For GaInSe2 (P3m1), the minimum direct gap depends on the strain along [11-20] under uniaxial stress. Runs with HSE06@PBE in GPAW are used to find where it equals 0.86 eV, within 0.02 eV. A separate relaxation with rev-vdW-DF2 supplied the crystal structures. Calculations can be run only at the settings -3, -1.5, 0, +1.5 and +3 %.

The search starts at 0 %, where the value is 0.97 eV. With the value above the target, a probe at -1.5 % follows. It returns 1.08 eV.

A linear estimate from the last two runs puts the target near +1.5 %. We run at +1.5 %, the closest available setting, and obtain 0.85 eV. With this result the target is met within the tolerance. In total the search took three runs.